Among 12 crystals of the Cu3Au type, we look for one with a bulk modulus of 121.9 GPa, within 8.0 GPa. Each candidate is calculated in turn with MACE-MPA-0 in MACE. For each candidate, the mean nearest-neighbour distance is already known from previous calculations:

| candidate | mean nearest-neighbour distance (Å) |
|---|---|
| FeNi3 | 2.508 |
| ScGa3 | 2.918 |
| Cu3Ag | 2.678 |
| Pt3Sn | 2.869 |
| Li3Cd | 2.964 |
| InPt3 | 2.868 |
| Al3Ni | 2.691 |
| YPb3 | 3.454 |
| Co3Rh | 2.569 |
| SrCa3 | 4.005 |
| Ni3Sn | 2.632 |
| NbCo3 | 2.581 |

For crystals of the Cu3Au type, previous calculations show a trend: as the mean nearest-neighbour distance rises, the bulk modulus mostly falls. A larger mean nearest-neighbour distance therefore suggests a lower bulk modulus. We begin with Li3Cd. Its bulk modulus comes out as 22.6 GPa. To raise the result, we choose FeNi3, whose mean nearest-neighbour distance of 2.508 Å is smaller. The calculation gives 212.1 GPa. Based on a straight line through the last two values, the target lies at a mean nearest-neighbour distance of approximately 2.725 Å. The closest candidate not yet calculated is Al3Ni, at 2.691 Å, and its result is 116.9 GPa. Its value matches the target of 121.9 GPa within the tolerance, so this is the crystal the search looked for.